### Adjusting pressure to set the lattice parameter a of HfVO4 (P4/mmm)

Calculations with PBEsol in VASP were used to find the pressure at which the lattice parameter a of HfVO4 (P4/mmm) came to 3.418 Å, to within 0.002 Å. Runs were available for 0, 3, 6, 9 and 12 GPa, and only for these.

Starting at 0 GPa, the calculation returned 3.453 Å. The value so far was too high. Because pressure usually shortens the lattice parameters, the next run used 3 GPa, which gave 3.440 Å. The straight line through the last two points crossed the target at about 8.1 GPa. At 9 GPa, the nearest setting, the result was 3.417 Å. With this the target of 3.418 Å was met within the tolerance, and the search stopped.